This section describes a search among 15 crystals that contain indium for a band gap of 1.24 eV, within a tolerance of 0.09 eV. Each candidate was calculated in turn with PBE as implemented in Quantum ESPRESSO. We did not relax the structures again. They had already been relaxed with PBEsol. The following table gives the known mean atomic mass of each candidate.

| candidate | mean atomic mass (u) |
|---|---|
| Ga2In4Sb3P3 (Cm) | 88.1 |
| AlIn2As3 (I-4m2) | 80.2 |
| GaInCu2Te4 (I-4) | 102.8 |
| InB3As2N2 (R3m) | 40.6 |
| GaIn3As3P (Pmm2) | 83.7 |
| In2SbAs (Cm) | 106.6 |
| In4Au3Sn2 (P-3m1) | 143.1 |
| Al3InN4 (P6_3mc) | 31.5 |
| ScAlGaInN4 (P2/m) | 39.1 |
| GaInAsP (Pmm2) | 72.6 |
| TaInBiSbO8 (Cm) | 62.9 |
| Sc5In2N7 (C2/m) | 39.5 |
| InNiAg (P3m1) | 93.8 |
| InTl2BiF6 (Fm-3m) | 84.7 |
| In5AuS8 (F-43m) | 73.4 |

In earlier results for crystals that contain indium, the mean atomic mass and the band gap mostly move in opposite directions, so that a higher mean atomic mass goes with a smaller band gap. We use this to pick candidates.

For the first candidate, In5AuS8, the calculation yields a band gap of 0.00 eV. This is below the target, so we turned to Al3InN4, whose mean atomic mass of 31.5 u is lower. Its result is 2.65 eV. A linear estimate from the last two results places the target near a mean atomic mass of 53.8 u. The closest remaining candidate is TaInBiSbO8, at 62.9 u, which gives 2.18 eV. This is above the target, so we turned to GaInAsP, whose mean atomic mass of 72.6 u is higher. Its result is 0.33 eV. We ended the search at this point. Both the values obtained so far and the rule used to pick candidates indicate that the wanted crystal should have a mean atomic mass between 62.9 u and 72.6 u. No candidate left untried lies in this window. The nearest value came from GaInAsP (0.33 eV).